We want to find the biaxial strain in the (100) plane at which PtW (Pmma) has a mean nearest-neighbour distance of 2.6771 Å, within 0.0040 Å. To find it, we use calculations with PBE, carried out in CP2K 2026.2. Calculations are available only at the following settings: -3, -2, -1 and 0 %.

The first run, at -2 %, gives 2.7026 Å. The value so far is too high. Since stretching a crystal usually moves its atoms apart, the next setting should lie on the side this indicates, so we try -3 %. It gives 2.6751 Å. That is close enough to 2.6771 Å, and the search stops after two runs. By interpolation between the runs, we can estimate that exactly 2.6771 Å is reached at about -2.93 %.